**Finding the biaxial strain in the (10-10) plane that gives SrBi2O6 (P-31m) its wanted band gap**

Calculations with HSE06 in the unnamed code tell us at which biaxial strain in the (10-10) plane the band gap of SrBi2O6 (P-31m) equals 2.88 eV within 0.01 eV. Only the settings 0, +1.5, +3 and +4.5 % are available for a run, and the search stays within them.

Starting at 0 %, we find 2.92 eV.

The search starts at the end of the available range, but the value there is too high. As a result, every remaining candidate lies on one side, and +1.5 % comes next. It yields 2.88 eV. That is close enough to the target of 2.88 eV, and the search ends here.